Which of 11 crystals with the cubic perovskite structure has a mean nearest-neighbour distance of 2.6833 Å, within 0.0300 Å? We calculate the mean nearest-neighbour distance with PBEsol in VASP 6.6.1, one candidate at a time. We already have the mean atomic mass for all candidates. They are listed here.

```
candidate  mean atomic mass (u)
BaMnO3                     48.1
SrSnS3                     60.5
CaFeO3                     28.8
RbMnH3                     28.7
BaHfS3                     82.4
YMnS3                      48.0
LaAgO3                     59.0
CaTaO3                     53.8
LuCuO3                     57.3
KZnF3                      32.3
KPtF3                      58.2
```

Among crystals with the cubic perovskite structure, earlier results link mean atomic mass and mean nearest-neighbour distance: those with a higher mean atomic mass mostly have a larger mean nearest-neighbour distance. This helps us pick.

1. For KPtF3, the first candidate, the mean nearest-neighbour distance is 2.3301 Å.
2. Below the target. Next candidate: SrSnS3, with a higher mean atomic mass of 60.5 u. Result: 2.6949 Å.

So the search ends with this crystal, close enough to 2.6833 Å.